Which share of Au replaced by Cu gives ScAu (CsCl type) a mean nearest-neighbour distance of 2.81 Å? A result within 0.01 Å counts as a hit. Runs are made with PBEsol in Quantum ESPRESSO 7.5. Only a fixed set of settings is available. These are 0, 25, 50, 75 and 100 %.

We begin with 100 %. This gives 2.78 Å. The first run used the setting at one end of the range, and its result was too low. Only settings on one side of it are left. The next run uses 50 %. It gives 2.85 Å. A linear estimate from the last two runs points to about 79 %. We take the nearest setting, 75 %. The result is 2.81 Å. This value is close enough to the target. No further runs are needed.

Every run from this section appears in the following table. The rows follow the order of the runs.

```
share replaced (%)  mean nearest-neighbour distance (Å)
100                                                2.78
50                                                 2.85
75                                                 2.81
```